Looking through crystals of four elements for the target band gap

Which of 11 crystals of four elements reaches a band gap of 1.30 eV, within 0.05 eV? We compute candidates one by one using TASK in VASP 6.6.1. The structures come from an earlier relaxation with r2SCAN+D3(BJ), a different method from the one used here. Known beforehand for all candidates, the mean atomic mass is:

```
candidate    structure  mean atomic mass (u)
TaWSe2S2            Pm                    98
NbWSe2S2            Pm                    83
Zn2SiGeSe6          R3                    71
AgCNO               Pm                    37
WMo3Se4S4           Cm                    76
CuH4Cl2O2         Pmna                    19
NbW2MoS8          Pmm2                    68
ZrHfTaS6            Cm                    71
ReWSe2S2            Pm                    99
AgCNO           P2_1/m                    37
Na2La2SbCl5     I4/mmm                    62
```

Within crystals of four elements, earlier results show that a higher mean atomic mass mostly means a smaller band gap. The search relies on this rule for these crystals only.

We begin the search at Zn2SiGeSe6, which yields 1.12 eV. That is too low, so we move to a crystal with a lower mean atomic mass: NbW2MoS8, at 68 u. It gives 0.00 eV. The result for NbW2MoS8 moves away from the target, against the rule of thumb. So the mean atomic mass is not all that counts, and we continue. Since the value is too low, we try AgCNO (Pm), which has a lower mean atomic mass (37 u). Result: 0.67 eV. Too low. We pick CuH4Cl2O2 with a lower mean atomic mass of 19 u and obtain 1.30 eV. This crystal is the one the search looks for, so it stops here.